Aim: find the strain along [11-20] under uniaxial stress at which Zr2TiAl (R-3m) has a transverse strain of −0.280 %, within 0.060 %. Method: PBE, run in Quantum ESPRESSO 7.5. No setting other than -1.6, -0.8, +0.8 and +1.6 % can be run.

The search begins at −1.6 %, which gives 0.721 %. +0.8 % is tried next because the value so far is too high and a crystal that is stretched in one direction usually shrinks across it. The result is −0.300 %.

This lies close enough to the target of −0.280 %, and the search stops after two runs. Exactly −0.280 % would lie at roughly +0.753 %, by interpolation between runs.